We search 14 crystals that contain niobium for one with a density of states near the Fermi level of 0.36 states/eV per atom, allowing 0.03 states/eV per atom either way. Each candidate is calculated on its own, with PBE in GPAW.

From earlier calculations we already know the mean nearest-neighbour distance of each candidate. Here they are:

<table>
<tr><th>candidate</th><th>structure</th><th>mean nearest-neighbour distance (Å)</th></tr>
<tr><td>NbGe2Pb2C</td><td>P3m1</td><td>2.5136</td></tr>
<tr><td>ZrNbN2</td><td>R-3m</td><td>2.2417</td></tr>
<tr><td>NbCr2Si6</td><td>C222</td><td>2.4840</td></tr>
<tr><td>Ti2Nb2Co5Ni</td><td>P4/mmm</td><td>2.5594</td></tr>
<tr><td>Nb2InCoS2</td><td>Pm</td><td>2.3511</td></tr>
<tr><td>Ti5Nb</td><td>Pmmm</td><td>2.8843</td></tr>
<tr><td>Nb2MoSi4Ge2</td><td>Cm</td><td>2.6737</td></tr>
<tr><td>TaNbC2</td><td>P-3m1</td><td>2.2753</td></tr>
<tr><td>TaNb2N3</td><td>I4/mmm</td><td>2.1758</td></tr>
<tr><td>HfNbCl6</td><td>Fm-3m</td><td>2.4614</td></tr>
<tr><td>NbSiC2</td><td>P6_3mc</td><td>1.9670</td></tr>
<tr><td>NbSi3Ge2C2</td><td>P3m1</td><td>2.1321</td></tr>
<tr><td>TaNbMo2P4</td><td>Imm2</td><td>2.4864</td></tr>
<tr><td>LiNb</td><td>CsCl type</td><td>2.7152</td></tr>
</table>

Earlier results for crystals that contain niobium show that those with a larger mean nearest-neighbour distance mostly have a higher density of states near the Fermi level. We use this to guide our choice.

1. Our first candidate, LiNb, gives 0.66 states/eV per atom.
2. The value is above the target. We move to a smaller mean nearest-neighbour distance and pick NbGe2Pb2C, with 2.5136 Å, which gives 0.52 states/eV per atom.
3. The linear estimate from the last two results is a mean nearest-neighbour distance of about 2.2832 Å. Among those left, TaNbC2 is nearest at 2.2753 Å, and its result is 0.46 states/eV per atom.
4. Since the result is too high, the next candidate should have a smaller mean nearest-neighbour distance. We take ZrNbN2 (2.2417 Å) and get 0.37 states/eV per atom.

This crystal matches the target of 0.36 states/eV per atom, so we are done after four runs.